# A prescribed maximum zone-centre phonon frequency without LO shift for Be4Se3S (P-43m) and the biaxial strain in the (111) plane required to reach it

The aim is to find the biaxial strain in the (111) plane that brings the maximum zone-centre phonon frequency without LO shift of Be4Se3S (P-43m) to 628 cm⁻¹, within 2 cm⁻¹. This is done by a sequence of calculations with PBE in VASP 6.6.1. The settings open to calculation are restricted to -3, -2, -1 and 0 %.

The first run, at -1 %, gives 622 cm⁻¹.

The result lies below the target, and one run does not indicate the direction of change. A second run is therefore made at 0 %, giving 613 cm⁻¹.

A straight line through the last two runs reaches the target at about -1.7 %. The nearest available setting is -2 %, which gives 632 cm⁻¹.

The search ends without a setting that satisfies the tolerance. The target of 628 cm⁻¹ is enclosed by the results for -2 % and -1 %, two neighbouring settings, and the smaller deviation is found at -2 %, where the value is 632 cm⁻¹. Linear interpolation places the target at about -1.6 %.

For reference, the runs are summarised below in the sequence in which they were made.

| strain (%) | max. phonon at Γ, no LO shift (cm⁻¹) |
|---|---|
| -1 | 622 |
| 0 | 613 |
| -2 | 632 |